We search 11 crystals that contain scandium for one with an effective electron mass of 0.43 mₑ, within 0.01 mₑ, computing candidates one by one with PW91 in SIESTA 5.4.2. Geometries were relaxed with PBEsol before the runs reported here. From earlier calculations, the band gap of every candidate is already known:

```
candidate   structure  band gap (eV)
YScAlN3          I4mm            0.3
Ba2ScTaO6      P4/mmm            1.1
ScZnAlO4          R3m            3.5
Sc2AlGaO6          R3            4.4
Sc4AlInN6        C2/m            0.9
BaSrScTaO6     P4/nmm            3.1
ScGaN2           R-3m            1.4
Sc2AlInN4         R3m            1.0
YSc2InN4         Cmme            0.7
ScAlN2           R-3m            0.7
Sc2AlGaN4         R3m            0.7
```

For crystals that contain scandium, earlier results mostly pair a larger band gap with a larger effective electron mass. Candidates are picked with this in mind.

We start with Sc2AlGaN4, which gives 0.38 mₑ.

With the result too low, we turn to Sc4AlInN6, which has a larger band gap (0.9 eV). Result: 0.40 mₑ.

Too low. Moving to a larger band gap, we try Sc2AlInN4 (1.0 eV) and get 0.44 mₑ.

With this result, the crystal that was looked for is found after three runs.